Which of 11 point defects in crystals that contain iodine has a maximum gap near the Fermi level of 0.40 eV, within 0.06 eV? The maximum gap near the Fermi level is determined for one candidate at a time with Quantum ESPRESSO 7.5 using PBE+D3(BJ).

Earlier calculations provide the change in volume per atom for every candidate, as summarised below.

```
candidate,crystal structure,defect,change in volume (%)
CuI,P3m1,16.7% Te,-1.85
SbSeI,Pnma,"Br-doped, cell of 24 atoms",0.98
CdI2,P3m1,4.17% Se,-1.20
SbSI,Pnma,"Bi-doped, cell of 24 atoms",0.46
MgCdI2Br2,Pmm2,25% Te,1.30
Cd2Hg2I5Cl3,Pmm2,"Au-doped, cell of 24 atoms",-1.30
BiSI,Pnma,"Se-doped, cell of 24 atoms",0.97
BiI,C2/m,"Se-doped, cell of 24 atoms",-2.45
BeI2,Ibam,10% B,-0.14
CdHgI4,P-4m2,6.25% Te,-1.44
HgIBr,P-4m2,25% Te,-0.16
```

The choice of candidates was guided by earlier results for point defects in crystals that contain iodine, in which a larger change in volume per atom is mostly accompanied by a larger maximum gap near the Fermi level.

The search starts with BeI2 with 10% B, for which the calculation gives 2.30 eV.

The value lies above the target, which points to a candidate whose change in volume per atom is smaller. For Se-doped BiI, with -2.45 %, the result is 0.44 eV.

This crystal is therefore the one that was sought, and the search ended there.